The search covers 8 crystals of three elements, with a target volume per atom of 12.3 Å³ and a tolerance of 0.4 Å³. Calculations are made with PET-OMat-S in UPET, one candidate at a time. Known values of the mean atomic mass for all candidates are as follows.

```
candidate         mean atomic mass (u)
NbWC2 (R-3m)                      75.2
NiCu6Pt (Fm-3m)                   79.4
PdIrGe (Pm)                      123.8
FePdB2 (Amm2)                     46.0
VGe2Sb (R3m)                      79.5
Ag5Pb2O6 (P-31m)                  80.7
CsKCl2 (Cmcm)                     60.7
B3PN2 (Imm2)                      15.2
```

In choosing among the candidates, use is made of the observation that, for crystals of three elements, a higher mean atomic mass mostly goes with a larger volume per atom. A volume per atom of 15.8 Å³ is obtained for Ag5Pb2O6, the first candidate. This is too high, so a crystal with a lower mean atomic mass is taken next: NbWC2, with 75.2 u. It gives 10.9 Å³. Too low. A higher mean atomic mass is chosen next, that of VGe2Sb (79.5 u), which yields 20.1 Å³. Too high. A lower mean atomic mass is chosen next, that of NiCu6Pt (79.4 u), which yields 12.2 Å³. The crystal sought is thus identified after four runs.